Searching crystals that contain thallium for a chosen maximum zone-centre phonon frequency without LO shift

Among 13 crystals that contain thallium, which has a maximum zone-centre phonon frequency without LO shift of 628.57 cm⁻¹? We accept a deviation of 20.00 cm⁻¹. The maximum zone-centre phonon frequency without LO shift comes from MACE-MPA-0 calculations in MACE 0.3.16, one candidate at a time.

We already know the mean nearest-neighbour distances from earlier calculations. They are:

| candidate | structure | mean nearest-neighbour distance (Å) |
|---|---|---|
| TaTlO4 | Cmc2_1 | 2.0644 |
| LuTlSeS | R3m | 2.8701 |
| AlTlNi2 | P4/mmm | 2.6641 |
| MgTl2N2 | R-3m | 2.3374 |
| AlIn2TlSbAs3 | Cm | 2.6227 |
| DyTlTeSe | R3m | 3.0831 |
| LiTi4TlO8 | F-43m | 2.0652 |
| GaIn2Tl2Sb5 | Imm2 | 2.8074 |
| Zn3Tl2TeN2 | P6/mmm | 2.3295 |
| Y2GaTlO6 | R3 | 2.1060 |
| Ti12Zn2TlSn | P-6m2 | 2.8886 |
| Ba3Tl2O6 | I4/mmm | 2.3363 |
| Ti12TlCd2Sn | P-6m2 | 2.9032 |

For crystals that contain thallium, earlier results show that a larger mean nearest-neighbour distance mostly goes with a lower maximum zone-centre phonon frequency without LO shift. This guides the choice.

The first candidate is Ba3Tl2O6. Its maximum zone-centre phonon frequency without LO shift comes out as 458.76 cm⁻¹. This lies below the target. We move to a smaller mean nearest-neighbour distance and pick Y2GaTlO6 (2.1060 Å). It gives 561.19 cm⁻¹. The value is too low. Next comes TaTlO4, whose mean nearest-neighbour distance is smaller, at 2.0644 Å. It gives 865.14 cm⁻¹. The value is too high. Next comes LiTi4TlO8, whose mean nearest-neighbour distance is larger, at 2.0652 Å. It gives 603.39 cm⁻¹. No crystal was found. Judging by the results and the search rule, the wanted mean nearest-neighbour distance lies between 2.0644 Å and 2.0652 Å. Every untried candidate falls outside this window. The nearest value came from LiTi4TlO8, with 603.39 cm⁻¹.